Target: a volume per atom of 10.548 Å³ for SiC (wurtzite), within 0.030 Å³, reached by adjusting the biaxial strain in the (11-20) plane. Method: PBEsol, in VASP. We can perform runs at -2, -1, 0, +1 and +2 %, but at no other settings.

Starting at 0 %, the result is 10.357 Å³.

Because stretching a crystal usually gives it more volume, a result that is too low tells us which side to search next. The protocol takes +1 % and obtains 10.532 Å³.

The result lies close enough to the target of 10.548 Å³, and the search stops after two runs.